At which thickness of a film with (10-10) faces does HgTe (wurtzite) reach an electron affinity of 3.97 eV, within 0.04 eV? We determine this by PBE calculations with SIESTA 5.4.2. We took the crystal structures from an earlier relaxation with PBEsol. Each run must use one of the settings 4, 8, 12 and 15.9 Å. Other settings are not available.

At 12 Å, the first calculation gives 4.19 eV. That is too high. With one run we cannot tell which way to go, so a second run is made at 15.9 Å. It gives 4.37 eV. The last step took us further from the target. Going to the other side, at 8 Å, gives 3.94 eV. The result is within the tolerance, which completes the search. In total we made three runs.